We want the strain along [1-100] under uniaxial stress that brings the transverse strain of Al4TeSeS2 (P3m1) to −0.237 %, with a tolerance of 0.030 %. To find it, we run calculations with PBE+D3(BJ) in VASP 6.6.1 at several settings. For this exercise, a calculation can be done at -1.5, -0.75, +0.75 and +1.5 %, but not in between or beyond these values.

Our first try is at +0.75 %, and it comes out at −0.167 %.

The value so far is too high. Since a crystal that is stretched in one direction usually shrinks across it, the next setting should be +1.5 %. It gives −0.333 %.

Here the search runs out of settings. Between the neighbours +0.75 % and +1.5 % the result passes through −0.237 %, but neither lands within the tolerance. We report +0.75 % as the closest, with −0.167 %, and note that a straight line between the two results meets the target at about +1.07 %.